### Finding a crystal with a chosen formation energy among crystals that contain zirconium

Which of these 11 crystals that contain zirconium has a formation energy of −0.597 eV/atom, within 0.060 eV/atom? We calculate the formation energy for one candidate at a time, using PBE in VASP.

From earlier calculations we already know the mean nearest-neighbour distance of each candidate. Here they are:

```
candidate   structure  mean nearest-neighbour distance (Å)
ZrHfNbN3         I4mm                                 2.22
ZrCu             Cmcm                                 2.66
ZrTiPt2Si4         Pm                                 2.58
ZrTi             C2/m                                 2.99
ZrHf2NiSi4         Pm                                 2.49
ZrCu6Mo          Pmm2                                 2.58
ZrPt        CsCl type                                 2.90
Zr2GaNi8Ag        R3m                                 2.53
ZrHf2Nb2N5        R3m                                 2.24
ZrWN2           P-3m1                                 2.23
ZrNb3N4         Pm-3m                                 2.23
```

To choose well, we use what earlier results show for crystals that contain zirconium, namely that a larger mean nearest-neighbour distance mostly comes with a higher formation energy.

The first candidate is ZrHf2Nb2N5, which gives −1.455 eV/atom. That is too low, so next we try a crystal with a larger mean nearest-neighbour distance: ZrCu, whose mean nearest-neighbour distance is 2.66 Å. It gives −0.134 eV/atom. A linear estimate based on the last two results points to a mean nearest-neighbour distance of about 2.51 Å. We pick ZrHf2NiSi4, whose mean nearest-neighbour distance of 2.49 Å is nearest among the remaining crystals, and get −0.588 eV/atom. This is the one we were after, with the target of −0.597 eV/atom met, and the search ends after three runs.